### Finding the pressure at which W5MoN6 (P-6m2) reaches a chosen density

This part asks at which pressure the density of W5MoN6 (P-6m2) comes to 15.670 g/cm³, with a tolerance of 0.030 g/cm³. To answer this, calculations were run with LDA in SIESTA. No settings other than 0, 5, 10 and 20 GPa can be used in the calculations.

Starting at 0 GPa, the calculated value is 15.318 g/cm³. Because pressure raises the density, and the value at this point is too low, it makes sense to move to 10 GPa. This run gave 15.671 g/cm³.

This is within the tolerance of the target, so the search ends here. Interpolation between the runs gives about 9.97 GPa as the setting for exactly 15.670 g/cm³.